Search over thickness of a film with (001) faces for the electron affinity of Mg2ZnO3 (Immm)

Search over thickness of a film with (001) faces for Mg2ZnO3 (Immm). Goal: electron affinity = 3.54 eV within 0.03 eV. Runs: PBE, VASP 6.6.1. Runs are available only at 4.5, 9.1, 13.6 and 18.1 Å.

First run at 18.1 Å gives 2.93 eV. Result of the first run is below the target. That run already sat at the limit of the range, so the search can only move one way. 13.6 Å gives 2.98 eV. Continue further, to 9.1 Å: 3.07 eV. Still short of the target. Further on at 4.5 Å gives 3.54 eV. The result is close enough to 3.54 eV. Search ends.